We look for the pressure that brings the lattice parameter c of Al4NiRhMo2 (R-3m) to 20.675 Å (tolerance 0.020 Å), using PBE in GPAW 26.7.0. Runs are possible only at 0, 4, 8 and 12 GPa.

We start at 0 GPa and get 20.945 Å. With the value too high, the search turns to 8 GPa, because pressure usually shortens the lattice parameters. The run gives 20.665 Å.

With this result inside the tolerance, the search ends. It takes two runs in all. By interpolation between the runs, exactly 20.675 Å would lie near 7.71 GPa.